The aim is to find which of 12 crystals that contain molybdenum has a minimum direct gap of 1.946 eV, within 0.050 eV. The minimum direct gap is calculated for one candidate at a time with PBE in CP2K. Structural relaxation preceded these calculations and was performed with rev-vdW-DF2.

The mean atomic mass of each candidate is already known and is listed below.

```
candidate,mean atomic mass (u)
WMoS4 (P-3m1),68.0
WMo3Te4S4 (Pm),92.5
WMo3O8 (P-6m2),50.0
WMo2Te6 (P3m1),126.8
WMoSe4 (P-6m2),99.3
WMoSeS3 (P3m1),75.8
WMo3Se8 (P-6m2),92.0
WMoTeSe3 (P3m1),107.4
WMoO6 (P2_1/m),47.0
WMo3Se4S4 (Pm),76.3
WMo3Te7Se (P3m1),120.3
WMoO6 (Pm),47.0
```

The choice was guided by a trend found in earlier results for crystals that contain molybdenum: where the mean atomic mass is higher, the minimum direct gap is mostly smaller.

1. For the first candidate, WMo3Te4S4, the minimum direct gap comes out as 1.024 eV.
2. Since the result is too low, WMoO6 (P2_1/m) is chosen next for its lower mean atomic mass of 47.0 u. Its calculated value is 1.965 eV.

Its value lies within the tolerance, and it is thus the crystal sought.